We want to find the strain along [010] under uniaxial stress at which the transverse strain of Si6GeSn (Amm2) comes to 0.334 %, to within 0.030 %, and use r2SCAN calculations in GPAW for this purpose. We cannot choose the setting freely, because runs are possible only at -1.6, -0.8, +0.8 and +1.6 %.

Our first run is at +1.6 %. It gives -0.334 %. As a crystal that is stretched in one direction usually shrinks across it, and the present value is too low, the search moves towards -0.8 %. With this setting we obtain 0.165 %. Drawing a straight line through the last two results, we expect the target near -1.61 %. We run the closest available setting, -1.6 %, and obtain 0.330 %. This agrees with the target within the tolerance, which concludes the search.